Calculations with HSE06@PBE in GPAW are used to find the biaxial strain in the (010) plane that brings the minimum direct gap of Zn2SiGeP4 (Pc) to 1.72 eV within 0.02 eV. Prior to these calculations, all structures were relaxed with r2SCAN. Only the following settings can be evaluated: 0, +1.2, +2.4 and +3.6 %.

The starting point is 0 %. The result there is 2.10 eV. The opening run was placed at the end of the range and returned a value above the target. This leaves candidate settings on one side only. The run at +2.4 % follows and yields 1.84 eV. Using a linear estimate from the last two runs, the target lies at about +3.5 %. The nearest available setting, +3.6 %, gives 1.72 eV. This meets the target: at +3.6 %, the value is 1.72 eV. In total, three runs were required.